The task is to find the share of S replaced by Te that gives Li2S (antifluorite) a volume per atom of 17.482 Å³, to within 0.400 Å³. The volume per atom is calculated with PBEsol in SIESTA 5.4.2. Runs are possible at 0, 25, 75 and 100 % and at no other setting.

At 100 %, the calculation yields 22.867 Å³. With the first run at the edge of the range and its value too high, one side of the range is closed. The next run is at 25 %. Its value is 17.228 Å³. The result falls within the tolerance around the target. The search is complete after two runs. By interpolation, a value of precisely 17.482 Å³ corresponds to about 28.4 %.